### Exercise: choosing among crystals that contain scandium by formation energy

Among 12 crystals that contain scandium, we seek a formation energy of -1.574 eV/atom, within 0.100 eV/atom. Each trial is one r2SCAN+rVV10 calculation in the unnamed plane-wave code. For each candidate, the mean atomic mass is given:

| candidate | mean atomic mass (u) |
|---|---|
| Sc2O3 (R-3) | 27.6 |
| Y2ScAl3N6 (C2/m) | 32.3 |
| Sc2Ge2Te5 (P-3m1) | 97.0 |
| YScAl2O6 (R3) | 28.4 |
| ScAlIn2O6 (P-6m2) | 39.8 |
| Sc2SnTe4 (R-3m) | 102.7 |
| Sc2GeTe4 (R-3m) | 96.1 |
| Sc5AlN6 (P-6m2) | 28.0 |
| ScGaO3 (R-3) | 32.5 |
| MgSc2Se4 (R-3m) | 61.4 |
| Sc2PbTe4 (R-3m) | 115.4 |
| ScInGe2S5 (P3m1) | 51.7 |

Guide: in earlier results for crystals that contain scandium, the formation energy is mostly higher where the mean atomic mass is higher. The first candidate is ScGaO3, with a formation energy of -2.989 eV/atom. Too low, so the next pick has a higher mean atomic mass: MgSc2Se4, 61.4 u, giving -1.576 eV/atom. This is the one looked for. It agrees with -1.574 eV/atom within the tolerance.